Using HSE03 in VASP, we compute the band gap of 12 crystals of two elements one by one until a candidate reaches 8.1 eV within 0.4 eV. The geometries stem from an earlier relaxation at the PBEsol level.

The table below lists the mean atomic mass, which we know in advance for all candidates.

```
candidate             mean atomic mass (u)
PbS (rock salt)                      119.6
SnS (Pnma)                            75.4
Rb2Te (antifluorite)                  99.5
MgF2 (fluorite)                       20.8
PdAs2 (Pa-3)                          85.4
HgTe (zinc blende)                   164.1
Sn3As2 (Pn-3m)                       101.2
SrF2 (fluorite)                       41.9
AlSb (zinc blende)                    74.4
CaF2 (fluorite)                       26.0
Na3P (Fm-3m)                          25.0
CdSb2 (Pna2_1)                       118.6
```

The choice of candidates follows a trend seen in earlier results for crystals of two elements. In these, a higher mean atomic mass usually comes with a smaller band gap.

1. The search begins with HgTe, which yields 0.0 eV.
2. To bring the value up, we move to AlSb, which has a lower mean atomic mass (74.4 u). Its result is 1.7 eV.
3. Since the result is too low, the next candidate has a lower mean atomic mass. MgF2 (20.8 u) gives 8.3 eV.

This makes it the crystal sought, and the search stops here.